## Matching a wanted band gap within crystals that contain magnesium

Which of 11 crystals that contain magnesium has a band gap of 1.9 eV, within 0.1 eV? The band gap is calculated with LDA in Quantum ESPRESSO, one candidate at a time.

The table lists the mean nearest-neighbour distance of each candidate, as obtained in earlier calculations.

| candidate | mean nearest-neighbour distance (Å) |
|---|---|
| Ba2Mg4Sb3As (Cm) | 2.887 |
| Mg3Al (P6_3/mmc) | 3.006 |
| Mg2Pb (antifluorite) | 2.920 |
| Mg4Te3Se (P3m1) | 2.672 |
| Mg4AsBr4Cl (P-6) | 2.549 |
| MgS (NiAs type) | 2.571 |
| MgHgSe2 (P3m1) | 2.572 |
| MgCd2Te2Se (P3m1) | 2.686 |
| LiMgAs (half-Heusler) | 2.632 |
| Sr3MgO4 (Pm-3m) | 2.462 |
| CaMg2Sb2 (P-3m1) | 2.880 |

The choice is guided by earlier results for crystals that contain magnesium: where the mean nearest-neighbour distance is larger, the band gap is mostly smaller.

The first candidate is MgCd2Te2Se, with a band gap of 0.8 eV.

Since the value is too low, the search moves to a smaller mean nearest-neighbour distance: Sr3MgO4 (2.462 Å), giving 2.2 eV.

A straight line through the last two points calls for a mean nearest-neighbour distance of about 2.510 Å. Mg4AsBr4Cl, whose mean nearest-neighbour distance is 2.549 Å, comes nearest and gives 1.9 eV.

This crystal meets the target 1.9 eV within the tolerance and ends the search after three runs.